**Selecting from crystals of two elements by density**

Among 11 crystals of two elements, we look for a density of 5.4 g/cm³, allowing a tolerance of 0.2 g/cm³. The density is computed with PBE in GPAW, one candidate at a time. The mean atomic mass of each candidate is already known and is listed below.

\begin{tabular}{lrr}
\hline
candidate & structure & mean atomic mass (u) \\
\hline
NaTl & Cmmm & 113.69 \\
Si2Sn & P-3m1 & 58.29 \\
Ni3Pt & P2/m & 92.79 \\
SrSi2 & CdI2 type & 47.93 \\
SnC3 & P-4m2 & 38.69 \\
CoCu & R-3m & 61.24 \\
Ti3Zn & Pmm2 & 52.25 \\
YBi & rock salt & 148.94 \\
FeSn2 & P4/mmm & 97.75 \\
Co2Pd & I4/mmm & 74.76 \\
Al13Os4 & C2/m & 65.39 \\
\hline
\end{tabular}

Earlier results for crystals of two elements show a tendency for the density to be higher when the mean atomic mass is higher. This is used to guide the selection.

Starting with FeSn2, we obtain a density of 7.9 g/cm³.

With the result above the target, we continue with CoCu, whose mean atomic mass is lower at 61.24 u. It gives 8.8 g/cm³.

The calculation for CoCu does not follow the rule of thumb, since the result moves away from the target. Other factors besides the mean atomic mass matter, so we continue. Since the result is too high, the next candidate should have a lower mean atomic mass. We choose SrSi2, with 47.93 u, and obtain 3.3 g/cm³.

A straight line through the last two results puts the target at a mean atomic mass of about 53.01 u. Of the crystals left, Ti3Zn comes nearest, with 52.25 u, and gives 5.3 g/cm³.

This value agrees with the target of 5.4 g/cm³ within the tolerance, so this crystal is the one looked for.